The aim is to find the strain along [0001] under uniaxial stress at which the uniaxial stress of Co3Pd (P-3m1) reaches -8.245 GPa, within 0.800 GPa. This is determined by calculations with PET-OMat-S in UPET. Of all conceivable settings, runs are possible only at -3, -1.5, +1.5 and +3 %.

The search was started at +3 %, where a value of 7.200 GPa was obtained. It is known that more stretching needs more tensile stress. Because the current value is too high, +1.5 % was chosen next, and it yielded 3.736 GPa. A linear estimate from the last two results places the target near -3.7 %. The closest available setting is -3 %, which gave -8.129 GPa. This is within the tolerance of the target, and the search was ended after three runs.